We searched 13 films with (010) faces for one with an ionisation energy of 6.829 eV, to within 0.060 eV. Candidates were calculated one after the other with PBEsol in VASP. The table below gives the band gap for each candidate, as obtained in earlier calculations.

| candidate | crystal structure | film | band gap (eV) |
|---|---|---|---|
| Al3SbAsP(010) | Cm | 4.1 Å | 1.758 |
| Mg2ZnHg2Te5(010) | Cm | 4.5 Å | 1.932 |
| Bi3SbTe3S3(010) | Cm | 4.2 Å | 1.682 |
| Cu2BrCl(010) | Pmc2_1 | 19.8 Å | 0.804 |
| Si2Ge(010) | C2/m | 7.8 Å, H-capped | 1.082 |
| LaNbO4(010) | C2/c | 5.7 Å | 4.179 |
| LiInSe2(010) | Pna2_1 | 4.2 Å | 2.284 |
| AlInBSb3(010) | Cm | 8.3 Å | 0.252 |
| La2MgTiO6(010) | P2_1/c | 8.4 Å | 3.031 |
| Sc2S3(010) | C2/m | 5.5 Å | 1.403 |
| AlIn2SbAs2(010) | Imm2 | 8.7 Å | 0.668 |
| GaIn2Sb3(010) | Imm2 | 13.5 Å | 0.263 |
| AlIn2SbP2(010) | Imm2 | 8.5 Å | 0.551 |

The choice is guided by earlier results for films with (010) faces: those with a larger band gap mostly also have a higher ionisation energy.

A first calculation for Si2Ge(010) gives 4.626 eV. The value lies below the target. A crystal with a larger band gap is therefore next: LaNbO4(010), whose band gap is 4.179 eV. It gives 6.842 eV. This crystal is the one we were looking for, and the search ends here.